The question was which of 13 crystals of space group R3m has a mean nearest-neighbour distance of 2.29 Å, within 0.02 Å. We calculated the mean nearest-neighbour distance for one candidate at a time with PET-MAD-S 1.6+D3(BJ) in UPET 0.3.1. The mean atomic mass was already known for every candidate and is listed below.

| candidate | mean atomic mass (u) |
|---|---|
| GaInSeS | 73.9 |
| YSc2InN4 | 43.7 |
| WTeS | 114.5 |
| Ga2SeS | 62.6 |
| ScInPN | 51.2 |
| In2AsP | 83.9 |
| AlInP2 | 50.9 |
| Bi3SbS6 | 94.1 |
| ZnS | 48.7 |
| Zn2TeSe | 84.3 |
| AlIn4Sb2P3 | 82.3 |
| Cd5Se2S3 | 81.6 |
| Mg2PbI6 | 113.0 |

The choice followed earlier results for crystals of space group R3m, in which a higher mean atomic mass was mostly accompanied by a larger mean nearest-neighbour distance.

1. First calculated was AlInP2, with a mean nearest-neighbour distance of 2.40 Å.
2. The value was above the target. We moved to a lower mean atomic mass and took YSc2InN4 (43.7 u), which gave 2.29 Å.

This crystal met 2.29 Å, which ended the search after two runs.